# Searching films with (100) faces that contain nickel for a target maximum atomic spin moment

This search goes through 9 films with (100) faces that contain nickel looking for a maximum atomic spin moment of 2.96 μB within 0.09 μB. The maximum atomic spin moment of each candidate comes from a separate PBEsol calculation in VASP 6.6.1.

The table below lists the density of states near the Fermi level of each candidate, taken from earlier calculations.

| candidate | crystal structure | film | DOS within 0.2 eV of the Fermi level (states/eV per atom) |
|---|---|---|---|
| FeCoNi3(100) | – | 7 Å, Co at the surface | 1.4 |
| Fe3Co2Ni(100) | Cmmm | 5.7 Å | 1.0 |
| Ni5Pd2(100) | C2/m | 4.0 Å | 2.1 |
| NiPd(100) | – | 13 Å, Pd at the surface | 1.6 |
| Fe3Ni2Pt(100) | C2/m | 3.8 Å | 1.1 |
| Ni2Ag3(100) | C2/m | 3.8 Å | 1.2 |
| Ni4Pt(100) | C2/m | 7.2 Å | 1.7 |
| Sc2InFeNi(100) | – | 7 Å, Fe at the surface | 1.2 |
| CoNiCu2(100) | I-4m2 | 5.3 Å | 1.3 |

Earlier results for films with (100) faces that contain nickel show that those with a higher density of states near the Fermi level mostly have a smaller maximum atomic spin moment. This guides which candidate to try next.

1. Our first calculation is for Ni2Ag3(100), with a result of 0.49 μB.
2. We need to go up, so we try Fe3Co2Ni(100), whose density of states near the Fermi level of 1.0 states/eV per atom is lower. The calculation gives 2.90 μB.

Since the value is within the tolerance, this is the crystal the search was meant to find.